Locating the pressure at which InTlSe2 (I4/mcm) attains a prescribed elastic constant C44

This section follows a search for the pressure that gives InTlSe2 (I4/mcm) an elastic constant C44 of 19.05 GPa, within 0.80 GPa, the elastic constant C44 being calculated with PBEsol in VASP 6.6.1. At our disposal are runs at the settings 0, 1.5, 3, 4.5 and 6 GPa and at no others, and it is within this set that the answer has to be found.

At 0 GPa, the starting point, the result is 12.91 GPa. Since the first run used a boundary setting and fell short of the target, there was no choice about the direction in which to proceed. The following run, with 3 GPa, gave 20.48 GPa.

The target is now bounded by the results at 0 GPa and 3 GPa. A run at 1.5 GPa, which lies between the two, gives 16.68 GPa. The search therefore stops here. The target value 19.05 GPa lies between the results for the adjacent settings 1.5 GPa and 3 GPa, but both miss it by more than the tolerance allows. The better of the two is 3 GPa, with 20.48 GPa, while a straight line through both results meets the target at approximately 2.4 GPa.